The lattice parameter a of Si (Ia-3) depends on the pressure. We look for the setting that gives 6.645 Å, within 0.005 Å. Each run uses PET-MAD-S 1.6 in UPET. Only a fixed set of settings is available: 0, 1.5, 3 and 4.5 GPa.

Run one uses 3 GPa and yields 6.575 Å. Physics points the way here: pressure usually shortens the lattice parameters. With the value too low, we pick 1.5 GPa. The result is 6.610 Å.

The last two runs give a linear estimate of about 0.0 GPa. We choose 0 GPa, the closest setting, and find 6.647 Å. This meets the target of 6.645 Å. The search ends.